**Finding the biaxial strain in the (0001) plane that sets the volume per atom of Al2S3 (P6_1)**

The target is a volume per atom of 21.308 Å³ for Al2S3 (P6_1), with a tolerance of 0.040 Å³. The biaxial strain in the (0001) plane is varied, and each setting is calculated with PET-MAD-S 1.6 in UPET 0.3.1. Only the values -1, 0, +1 and +2 % can be sampled in the calculations.

At +2 %, the first run gives 21.915 Å³. The value is too high at this point. We moved to 0 %, since stretching a crystal usually gives it more volume. The new value is 21.331 Å³. The result is within the tolerance, so the search stops. In total we made two runs.